Among 15 crystals of space group P4/mmm that contain gallium, we look for one whose formation energy is -0.21 eV/atom, to within 0.01 eV/atom. Each candidate is calculated separately with PBE+U, using VASP 6.6.1. Before starting, it helps to recall the volume per atom of the candidates, known from earlier calculations:

| candidate | volume per atom (Å³) |
|---|---|
| Eu2Ga8Fe | 19.87 |
| Gd2Ga8Fe | 18.63 |
| Gd4Ga16Co3 | 17.92 |
| Eu2CrGa8 | 20.68 |
| Eu4Ga8In8Cu3 | 22.59 |
| Eu2Al2Ga6Os | 20.16 |
| Gd2Ga8Co | 18.60 |
| Eu4Ga16Rh3 | 19.58 |
| Gd2MnGa8 | 19.08 |
| Gd4Mn3Ga8Sn8 | 21.57 |
| Eu2MnGa8 | 20.36 |
| Gd2Ga8Rh | 19.26 |
| Eu3Al8GaRu3 | 18.89 |
| Eu4Ga16Co3 | 18.69 |
| Gd2MnGa6In2 | 20.56 |

In earlier results for crystals of space group P4/mmm that contain gallium, crystals whose volume per atom is larger mostly have a formation energy that is higher. This gives us a reasonable order in which to try the candidates.

1. We begin with Eu2Al2Ga6Os, which gives -0.23 eV/atom.
2. This is too low, so we turn to a crystal with a larger volume per atom: Eu2MnGa8, whose volume per atom is 20.36 Å³. It gives -0.26 eV/atom.
3. For Eu2MnGa8, the value went the wrong way, contrary to the rule of thumb. The volume per atom evidently does not decide everything, and the search goes on. Since the value is too low, the next candidate should have a larger volume per atom. We take Eu2CrGa8, with 20.68 Å³, which gives -0.22 eV/atom.

That matches the target of -0.21 eV/atom, so this is the crystal we wanted, and the search is complete after three runs.